I searched for the biaxial strain in the (001) plane that gives SiC7 (P-43m) a minimum optical phonon frequency of 492.9 cm⁻¹, accepting a deviation of 0.8 cm⁻¹. All runs used GFN1-xTB with tblite 0.8.0. Calculations can only be run at the following settings: 0, +0.8, +1.6 and +2.4 %.

At +2.4 %, the calculation gives 481.7 cm⁻¹. Since the starting point was an extreme setting and the result was too low, the search can only move in one direction. The next candidate is +1.6 %, and it yields 487.4 cm⁻¹. A straight line through the last two runs reaches the target at about +0.83 %. The nearest available setting is +0.8 %, which gave 493.1 cm⁻¹. The result is within the tolerance, which ends the search after three runs.